Dependence of the mean nearest-neighbour distance of FeGe2 (I4/mcm) on the thickness of a film with (101) faces

I looked for the thickness of a film with (101) faces at which the mean nearest-neighbour distance of FeGe2 (I4/mcm) reaches 2.396 Å, within 0.002 Å, by calculating it with PBEsol in GPAW. Only 3.7, 5.6, 7.5 and 9.4 Å can be used as settings.

The first run, at 5.6 Å, gives 2.420 Å. The first result exceeds the target. To find out which way to go, I made a second run at 7.5 Å and obtained 2.424 Å. That moved the result away from the target, so the next run was on the other side, at 3.7 Å. It yields 2.396 Å. This falls within the tolerance, which ends the search after three runs.